Among 14 crystals of space group Cm, we want the one whose mean nearest-neighbour distance lies within 0.020 Å of 1.866 Å. We calculate the mean nearest-neighbour distance for one candidate at a time with PET-OMat-S, using UPET.

Each candidate's mean atomic mass is known beforehand and appears in the table below.

\begin{tabular}{lr}
\hline
candidate & mean atomic mass (u) \\
\hline
ZnCdSn2O4 & 59.9 \\
ZnCd5Se5S & 87.9 \\
Al4InAs2P3 & 46.6 \\
TaMo3CN & 82.5 \\
MgVSbO6 & 32.6 \\
Ge3C2 & 48.4 \\
HfGeSn2N4 & 68.1 \\
Co4Ni2PtIrSi8 & 60.3 \\
AlInBAs3 & 62.9 \\
Al5In3N8 & 37.0 \\
AlGaO3 & 28.9 \\
Si3Ge3Sn2C2 & 56.4 \\
InB4Sb5 & 76.7 \\
Si5Ge4PbC2 & 55.2 \\
\hline
\end{tabular}

Earlier results for crystals of space group Cm show that those with a higher mean atomic mass mostly have a larger mean nearest-neighbour distance. We use this to guide the choice of the next candidate.

1. The first candidate is Si5Ge4PbC2, and its mean nearest-neighbour distance comes out at 2.150 Å.
2. That is above the target, so the next candidate should have a lower mean atomic mass: MgVSbO6, whose mean atomic mass is 32.6 u. It gives 1.870 Å.

That result is within the tolerance, so this crystal is the one sought.